We seek, among 11 crystals with the antifluorite structure, a crystal whose linear thermal expansion coefficient at 300 K equals 8 ×10⁻⁶/K to within 1 ×10⁻⁶/K, calculating the linear thermal expansion coefficient at 300 K of each candidate in turn with Quantum ESPRESSO using PBEsol.

For each of the candidates, the shear modulus has already been calculated in earlier work, and these values are collected in the table below.

```
candidate	shear modulus (GPa)
Hg2Ge	2
Li2S	34
Al2Pd	37
In2Pd	28
Be2B	114
Be2C	238
Ga2Pt	23
Na2Se	15
Rb2S	8
Ir2P	103
Rb2Te	6
```

Earlier results for crystals with the antifluorite structure point to a common trend: where the shear modulus is higher, the linear thermal expansion coefficient at 300 K is mostly smaller. This relation guided the choice of candidates. The search starts with Be2C, for which the calculation gives 6 ×10⁻⁶/K. Since the target is undershot, the next candidate is Be2B, whose shear modulus is lower at 114 GPa, and it returns 8 ×10⁻⁶/K. The crystal thus satisfies the requirement, and the search concluded after two runs.